Finding the pressure at which Zn4TeS3 (Cm) has the desired density

Calculations with PBE+D3(BJ), run in CP2K 2026.2, are used to find the pressure that gives Zn4TeS3 (Cm) a density of 5.036 g/cm³ within 0.020 g/cm³. The runs are restricted to the settings 0, 4, 6 and 8 GPa. Intermediate values cannot be computed.

The search begins at 0 GPa, with a result of 4.656 g/cm³. As pressure raises the density, and the present result is too low, the setting 6 GPa lies on the appropriate side. Its run gives 5.027 g/cm³. This is within the tolerance, and the search ends here.